You wanted to know which of the 14 crystals that contain lead has a bulk modulus of 24 GPa, within 5 GPa. Since the bulk modulus has to be calculated for one candidate at a time, I ran them one after another with SevenNet-0 in SevenNet.

From earlier calculations, the volume per atom of each candidate is already known, as the table below shows.

```
candidate      structure  volume per atom (Å³)
Cs4Sn3PbF12        Im-3m                  22.5
SiSnPb2O6            R-3                  12.0
BaHfSnPbO6        P4/mmm                  14.5
Si5Sn2Pb           P-42m                  26.5
CaHf2PbO6         P4/mmm                  14.1
La2TiPbO6            R-3                  15.4
Pb4SeS3            Pm-3m                  27.8
ZrRuPb2O6           C2/m                  13.6
SrGe2PbO6         P4/mmm                  11.7
Ca2PbBr6           P-3m1                  31.9
BaPbI2F2            R-3m                  33.6
Cd3Pb3Te3SeS2         Cm                  28.1
Ba2CaNb4PbO12     I4/mmm                  13.9
Ba4Zr2SnPbO12     I4/mmm                  15.5
```

Among crystals that contain lead, a larger volume per atom has mostly gone with a lower bulk modulus in earlier results, which helped decide which candidate to try.

1. For Ca2PbBr6, the first one I calculated, the result was 32 GPa.
2. This was too high, which called for a larger volume per atom. I chose BaPbI2F2 at 33.6 Å³, and the result was 24 GPa.

That matches 24 GPa, so this crystal is the one the search was after.